# Finding a crystal with a specified formation energy among crystals of space group C2 that contain phosphorus

This search looks for a formation energy of −0.824 eV/atom, within 0.030 eV/atom, among 12 crystals of space group C2 that contain phosphorus. Each candidate is calculated in turn with PBEsol in the unnamed code. The mean atomic mass is already known for every candidate, as listed below.

| candidate | mean atomic mass (u) |
|---|---|
| Mg2Ge2As3P | 56 |
| Cd2Ge2Sb3P | 96 |
| Al2Ga3InP6 | 47 |
| Cd2Pb2Sb3P | 129 |
| Cd2Sn2Sb3P | 107 |
| Al3Ga2InSb4P2 | 74 |
| LiAsP3HO10 | 21 |
| Co6AsP | 57 |
| Mg2Si2As3P | 45 |
| Mg3Si2GeP6 | 32 |
| Al2Ga4As3P3 | 54 |
| Al2Ga4P5N | 42 |

Previous results on crystals of space group C2 that contain phosphorus indicate that the formation energy is mostly higher where the mean atomic mass is higher. The search relies on this trend.

We start with Al3Ga2InSb4P2, which gives −0.187 eV/atom.

The value lies above the target, so we move to a lower mean atomic mass. Mg3Si2GeP6 has 32 u and gives −0.296 eV/atom.

Since the value is above the target, we try LiAsP3HO10, with a lower mean atomic mass of 21 u. This gives −1.899 eV/atom.

A total of three runs did not yield the wanted crystal. The search rule, together with these results, points to a mean atomic mass between 21 u and 32 u. None of the untried candidates has a mean atomic mass within these bounds. The result closest to the target was that of Mg3Si2GeP6, at −0.296 eV/atom.